At which biaxial strain in the (001) plane does the strain normal to the plane of Fe (bcc) reach -0.782 %, within 0.200 %? Calculations with LDA in VASP 6.6.1 answer the question. Calculations are available only at -1.6, -0.8, +0.8 and +1.6 %.

Starting at -1.6 %, the result is 1.928 %. The value found up to this point is too high. A crystal that is stretched in a plane usually gets thinner across it, so the search moves to -0.8 %, where the result is 0.945 %. On a straight line through the last two runs, the target falls at roughly +0.61 %. The next run is therefore at +0.8 %, which gives -0.854 %. Since the value is now within the tolerance, no further runs are needed. The search took three runs in all.